Selecting from crystals of three elements by volume per atom

Which of the 12 crystals of three elements reaches a volume per atom of 11.3 Å³, within 0.9 Å³? To answer this, PBEsol calculations in GPAW 26.7.0 are run for one candidate at a time.

The following table gives the mean atomic mass of each candidate, which is already known.

```
candidate,mean atomic mass (u)
Zn3CdSe4 (P3m1),78.1
CsTlCl3 (Fm-3m),88.7
VMoN2 (P6_3/mmc),43.7
Al2SeS (Pmn2_1),41.2
Al5NiCu (Cm),36.7
In2CdSe4 (I-4),94.0
Nb6PC5 (P-31m),54.0
SrPBr (I4mm),66.2
MnFeB8 (P2/m),19.7
LiInSn (P6_3/mmc),80.2
Al3As2P (P3m1),43.6
In5Sb2As3 (Imm2),104.2
```

For crystals of three elements, earlier results point to a link: a higher mean atomic mass usually comes with a larger volume per atom. The search uses this as a guide.

The first candidate is In5Sb2As3, with a volume per atom of 30.4 Å³.

The value lies above the target, so the search turns to a lower mean atomic mass and takes VMoN2, at 43.7 u. This gives 9.1 Å³.

The last two results, joined by a straight line, point to a mean atomic mass near 49.9 u. Next is Nb6PC5, whose mean atomic mass of 54.0 u is closest, and it gives 11.7 Å³.

Here the search stops, since this crystal meets the target within the tolerance.